Which pressure gives HgCdTe2 (P-4m2) the wanted lattice parameter a

The lattice parameter a of HgCdTe2 (P-4m2) is to be brought to 4.452 Å (tolerance 0.006 Å) by varying the pressure. Each run uses Stillinger-Weber in LAMMPS 22 Jul 2025. The calculations can be done at 0, 1, 2, 3 and 4 GPa and at no other settings.

Run 1, at 0 GPa, gives 4.575 Å. Value too high at this point. Because pressure usually shortens the lattice parameters, the correction points toward 1 GPa. Run at 1 GPa: 4.541 Å.

From a linear estimate through the last two points, the target lies at about 3.6 GPa. The nearest setting available is 4 GPa, which gives 4.451 Å. That meets the target 4.452 Å within tolerance. Search stopped after three runs.